This search seeks the biaxial strain in the (100) plane at which the net spin moment per atom of Sr3Ni2O5 (Immm) equals 0.140 μB within 0.004 μB, computed with PBE+U in VASP. All crystal structures had been relaxed with PBE prior to these calculations. The accessible settings are restricted to -2.4, -1.2, 0, +1.2 and +2.4 %.

A first calculation at 0 % yields 0.198 μB. This is too high, and one run does not show the direction, so a second run follows at -1.2 %. It gives 0.213 μB. The last step moved the wrong way. The next run, at +1.2 %, gives 0.153 μB. The direction is right, the step too small. At +2.4 %, further on, the result is 0.143 μB. This is within tolerance of the target, and no further runs are needed.